At which share of Ge replaced by Si does the mean nearest-neighbour distance of Li2La2Ge3 (Cmcm) reach 2.729 Å, within 0.002 Å? Calculations with PBEsol in VASP answer this. The settings open to calculation are 0, 16.7, 66.7, 83.3 and 100 %, and no others.

Starting at 83.3 % gives 2.692 Å. The result lies below the target, and a single run gives no direction. The run at 100 % gives 2.688 Å.

That step went the wrong way. Reversing to 16.7 % gives 2.716 Å. The change was in the right direction but insufficient, so 0 % is next: 2.729 Å. This is within the tolerance. The search is complete after four runs.